Using PBE+D3(BJ) in VASP, I looked for the biaxial strain in the (0001) plane at which the mean nearest-neighbour distance of HfSn3Se6S2 (P3m1) equals 2.6791 Å to within 0.0020 Å. I could only run the calculations at -0.8, 0, +0.8 and +1.6 %, so the answer has to come from those settings.

I began with 0 %, which gives 2.6680 Å. So far the value was too low. It is well established that stretching a crystal usually moves its atoms apart, so the next setting to try was +1.6 %, and it gave 2.6839 Å.

The linear estimate from the last two runs is about +1.12 %. The nearest setting I can use is +0.8 %, which gives 2.6759 Å. The search finishes without a match. The target of 2.6791 Å falls between the results for the neighbouring settings +0.8 % and +1.6 %, yet both miss it by more than the tolerance. I would pick +0.8 %, at 2.6759 Å, as the closest, and a straight line between the two results crosses the target at roughly +1.12 %.

The table below lists every run I have just described, in the order in which I carried them out.

| strain (%) | mean nearest-neighbour distance (Å) |
|---|---|
| 0 | 2.6680 |
| 1.6 | 2.6839 |
| 0.8 | 2.6759 |